# Finding the pressure that gives SrGeO3 (R32) its wanted minimum direct gap

This search asks at which pressure SrGeO3 (R32) reaches a minimum direct gap of 1.89 eV, within 0.03 eV. VASP 6.6.1 with PBE supplies the values. Only the settings 0, 5, 10, 15 and 20 GPa are available for a run, and the search stays within them.

A first run at 15 GPa returns 2.03 eV. The value is too high, but one run cannot tell us the direction. So we try 10 GPa and obtain 1.88 eV. With 1.88 eV at 10 GPa, the result lies close enough to 1.89 eV, and the search ends after two runs.